Searching over the biaxial strain in the (0001) plane for a chosen density of MoTeSe (P6_3mc)

At what biaxial strain in the (0001) plane does MoTeSe (P6_3mc) get a density of 7.20 g/cm³, within 0.01 g/cm³? Calculations with rev-vdW-DF2 in Quantum ESPRESSO answer that. Keep in mind that calculations could only be done for 0, +0.5, +1 and +1.5 %.

At 0 %, the first calculation comes out at 7.31 g/cm³. Here the physics helps: stretching a crystal usually lowers its density. With the current value too high, the search moves to +1 %, giving 7.20 g/cm³. Close enough: the result is within tolerance, and two runs were needed in total.